Goal: the share of Ag replaced by Au at which the density of YMgAg (P-62m) reaches 6.8 g/cm³, within 0.1 g/cm³. Calculations use r2SCAN in the unnamed code. Calculations can be done for 0, 33.3, 66.7 and 100 % and for no other settings.

Starting point: 33.3 %. Result: 6.0 g/cm³. The value lies below the target. A second run at 0 % should show the direction. It gives 5.2 g/cm³. A straight line through the last two runs reaches the target at about 67 %. The nearest available setting is 66.7 %. It gives 6.8 g/cm³. This is close enough. The search is complete after three runs.